Question: what strain along [1-100] under uniaxial stress gives HfTa2MoC4 (R3m) a density of 12.860 g/cm³, within 0.020 g/cm³? The runs below use r2SCAN as implemented in VASP. The settings I can compute are limited to -3, -1.5, 0, +1.5 and +3 %.

The first run, at +3 %, gives 12.457 g/cm³. Result so far: too low. It is known that stretching a crystal usually lowers its density, which points to +1.5 %. That run gives 12.556 g/cm³. Drawing a straight line through the last two results puts the target near -3.1 %. At -3 %, the nearest setting, I obtain 12.856 g/cm³. This result lies within the tolerance of the target, and I stop after three runs.